**Data on PtSe2 (CdI2 type): minimum optical phonon frequency versus biaxial strain in the (0001) plane**

This section follows a search for the biaxial strain in the (0001) plane that brings the minimum optical phonon frequency of PtSe2 (CdI2 type) to 156.3 cm⁻¹, with a tolerance of 0.4 cm⁻¹, based on rev-vdW-DF2 runs in VASP 6.6.1. Runs are available at 0, +0.75, +1.5 and +2.25 % and at no other settings, which means the setting in question can only be one of these.

A first calculation at 0 % yields 158.9 cm⁻¹. The first run sat at one end of the available settings, and its value came out too high. That left settings on one side only, so the search moved to +0.75 %, which gave 156.5 cm⁻¹. This lies within the tolerance, so the search ends here after two runs.